Searching among crystals that contain cadmium for a prescribed mean nearest-neighbour distance

Which of 13 crystals that contain cadmium has a mean nearest-neighbour distance of 2.73 Å, within 0.03 Å, is examined here with PBEsol in Quantum ESPRESSO, the mean nearest-neighbour distance being calculated for one candidate at a time.

The mean atomic mass is already known for each candidate and is listed in the following table.

```
candidate            mean atomic mass (u)
NbCd (Pmma)                        102.66
CdCu (Fd-3m)                        87.98
LiCd (R-3m)                         59.67
Cd4Hg4TeSe4S3 (R3m)                111.98
Sc2CdS4 (spinel)                    47.22
Cr2CdSe4 (spinel)                   76.04
Sc2Cd3O6 (R3m)                      47.56
Cd2Hg2TeSe2S (Pm)                  117.95
CdSe2O5 (C2/c)                      43.79
Cd4AuRh (I422)                     124.92
MgCdTe2 (P-4m2)                     97.98
Cd2GeSnO6 (R3)                      51.22
MgZn3Cd2O6 (P1)                     45.10
```

In earlier results for crystals that contain cadmium, crystals with a higher mean atomic mass were mostly found to have a larger mean nearest-neighbour distance, and this was taken into account in choosing the next candidate. The search is begun with Sc2Cd3O6, giving 2.13 Å. The result lies below the target. Accordingly, MgCdTe2, whose mean atomic mass of 97.98 u is higher, is calculated next and gives 2.79 Å. From a straight line through the last two points, the target is expected near a mean atomic mass of 93.40 u. Among those remaining, CdCu (87.98 u) is nearest, and its calculation gives 2.72 Å. This crystal meets the target within the tolerance and is thus the one being looked for.